Sought is the biaxial strain in the (001) plane that brings the density of Fe2NiPt (Pmmm) to 12.05 g/cm³, to within 0.04 g/cm³, as calculated with SevenNet-0 in SevenNet. Only the following settings are available: 0, +1, +2 and +3 %.

At +3 %, the first run gives 11.80 g/cm³. Known from physics: stretching a crystal usually lowers its density. With the current value too low, the search moves to +1 % and obtains 12.17 g/cm³.

Drawing a straight line through the last two results puts the target at about +1.6 %, so +2 % is run next and gives 11.99 g/cm³. Conclusion: no setting meets the target. +1 % and +2 % are neighbours, and the target of 12.05 g/cm³ falls between their results without either coming within the tolerance. Closest is +2 % at 11.99 g/cm³, and linear interpolation puts the target near +1.7 %.

The table below collects every run from the steps above, in the order they were carried out.

| strain (%) | density (g/cm³) |
|---|---|
| 3 | 11.80 |
| 1 | 12.17 |
| 2 | 11.99 |